## How the lattice parameter a of Sr2ZrO4 (I4/mmm) depends on pressure: status of the search

For Sr2ZrO4 (I4/mmm), I want to know at which pressure the lattice parameter a equals 4.1160 Å to within 0.0060 Å. I run CP2K with PBE at a series of settings to find out. My runs are restricted to 0, 4, 8 and 12 GPa.

At 0 GPa I get 4.1618 Å.

The value so far was too high. Since pressure usually shortens the lattice parameters, I moved to 4 GPa, on the side this points to, and obtained 4.1174 Å.

This result lies within the tolerance, and I ended the search at this point.